One candidate at a time, PBE0 calculations in VASP 6.6.1 give the minimum direct gap of 16 crystals that contain indium until one reaches 2.50 eV, within 0.10 eV. Before these calculations, all structures had been relaxed with PBEsol.

Candidates with their known mean atomic mass:

```
candidate	mean atomic mass (u)
GaIn2Sb3 (I-4m2)	111
YSc2InN4 (I-4m2)	44
ScInCu2O4 (P-3m1)	44
GaInO3 (R3c)	47
In2CdSe4 (I-4)	94
YScInN3 (P3m1)	48
GaInSbP (R3m)	84
GaInSb2 (P-4m2)	107
In4SbAs3 (P3m1)	101
In2CS (P3m1)	68
AlGa2InO6 (P-3m1)	38
YInN2 (P-4m2)	58
AlInAs2 (F-43m)	73
AlInP2 (F-43m)	51
VInO4 (I4_1/a)	38
GaInBi2O6 (P-6m2)	70
```

For crystals that contain indium, a higher mean atomic mass has mostly come with a smaller minimum direct gap in earlier results, and the choice uses this. To begin, AlGa2InO6 was calculated. It gives 4.68 eV. To bring the value down, the next candidate has a higher mean atomic mass: GaInSbP (84 u). It returns 1.36 eV. The last two points suggest, on a straight line, a mean atomic mass of about 68 u. With 68 u, In2CS is the closest remaining choice, giving 1.13 eV. Against the tendency, In2CS landed further from the target. Clearly mean atomic mass alone does not decide. To bring the value up, the next candidate has a lower mean atomic mass: YSc2InN4 (44 u). It returns 2.52 eV. Done in four runs: this crystal is the one that was looked for.